Screening crystals that contain calcium for a chosen mean nearest-neighbour distance

Among 14 crystals that contain calcium, we are looking for one with a mean nearest-neighbour distance of 2.5993 Å, within 0.0300 Å. We compute the mean nearest-neighbour distance for one crystal after another, using PBEsol in VASP.

The mean atomic mass is known for each crystal on the list:

| candidate | mean atomic mass (u) |
|---|---|
| SrCaPd4P4 (Cmmm) | 67.73 |
| CaGe2 (R-3m) | 61.78 |
| Ca3Ag3AsP2 (P-6) | 64.52 |
| SrCaTiSnO6 (Pmmm) | 39.03 |
| Ca2ZnP2 (I4/mmm) | 41.50 |
| CaCo2O4 (Pnma) | 31.71 |
| Ba2SrCaZr4O12 (I4/mmm) | 47.96 |
| Ca2ZrTiO6 (Pmm2) | 31.52 |
| Ca3BiAs2P (P-6m2) | 72.86 |
| CaSi2Ge2 (P-3m1) | 48.30 |
| Ca2NbPbO6 (P4/mmm) | 47.63 |
| Sr2CaN2 (I4/mmm) | 48.67 |
| CaCd2S3 (Cmmm) | 60.18 |
| CaCu4Sb12 (Im-3) | 103.26 |

For crystals that contain calcium, earlier results suggest that a higher mean atomic mass mostly goes with a larger mean nearest-neighbour distance. That tells us which candidate to try.

Our first choice is CaCo2O4, and we get 1.9622 Å.

With the value below the target, Ca3BiAs2P is tried next for its higher mean atomic mass of 72.86 u. The result is 2.7450 Å.

From the last two results, a straight line says we need a mean atomic mass of roughly 65.20 u. Among the remaining crystals, Ca3Ag3AsP2 is nearest with 64.52 u. Its result is 2.7367 Å.

The result exceeds the target. The next choice, CaCd2S3, has a lower mean atomic mass of 60.18 u and gives 2.5893 Å.

This is the one, so we stop the search here.